Among 12 crystals of space group R-3m, one is sought whose density equals 3.84 g/cm³ within 0.20 g/cm³. The candidates are calculated one after the other with PBE in VASP 6.6.1. The following table gives the mean atomic mass of all candidates, as known beforehand.

\begin{tabular}{lr}
\hline
candidate & mean atomic mass (u) \\
\hline
Hf4Br & 158.8 \\
Sn4Se3 & 101.7 \\
SbBr2 & 93.9 \\
Mg2O & 21.5 \\
Nb3As2 & 85.7 \\
Mg3ZrN3 & 29.5 \\
Ca3PtH2 & 52.9 \\
RbBr2 & 81.8 \\
Ga2SnO3 & 51.0 \\
Be5Te2 & 42.9 \\
AgSi & 68.0 \\
B3C & 11.1 \\
\hline
\end{tabular}

The choice is guided by earlier results for crystals of space group R-3m: where the mean atomic mass is higher, the density is mostly higher as well.

The search begins with SbBr2. Its density is calculated to be 4.18 g/cm³. Since the value is too high, a candidate with a lower mean atomic mass is chosen, namely Nb3As2 (85.7 u). The calculation gives 7.69 g/cm³. The result for Nb3As2 moved away from the target, contrary to the rule of thumb. The mean atomic mass is therefore not all that determines the result. The search continues. As the value exceeds the target, the next candidate should have a lower mean atomic mass. This is B3C, at 11.1 u, which gives 2.20 g/cm³. A straight line through the last two results puts the target at a mean atomic mass of about 33.4 u. Of the crystals left, Mg3ZrN3 comes nearest, with 29.5 u. It gives 3.87 g/cm³. The search is thus complete: this crystal meets the requirement within the tolerance.